The question was at which biaxial strain in the (0001) plane the strain normal to the plane of Li2TaSbO6 (R3) reaches -0.679 %, within 0.070 %. It was answered by calculations with PET-OMAD-S in UPET 0.3.1. No runs can be made at settings other than -1, -0.5, +0.5 and +1 %.

A value of 0.323 % was obtained from the first run, at -0.5 %. So far the value is too high. The next setting, +1 %, was picked on the side indicated by the fact that a crystal that is stretched in a plane usually gets thinner across it, and it gave -0.709 %. This lies within the tolerance, and the search was stopped after two runs. An interpolation between the runs places exactly -0.679 % at about +0.956 %.